Tuning the volume per atom of Si3Sn (P3m1) by biaxial strain in the (0001) plane

Calculations with LAK in VASP determine the biaxial strain in the (0001) plane at which the volume per atom of Si3Sn (P3m1) comes to 23.77 Å³, within 0.08 Å³. Runs are available only at -2, -1, 0, +1 and +2 %.

The run at 0 % comes first and gives 24.16 Å³. So far the value was too high. The next setting, -2 %, lies on the side indicated by the fact that stretching a crystal usually gives it more volume. Its result was 23.34 Å³.

A straight line through the last two runs reaches the target at about -1.0 %. The nearest available setting, -1 %, gives 23.75 Å³. The value is close enough to the target, so no further run is needed. The search took three runs.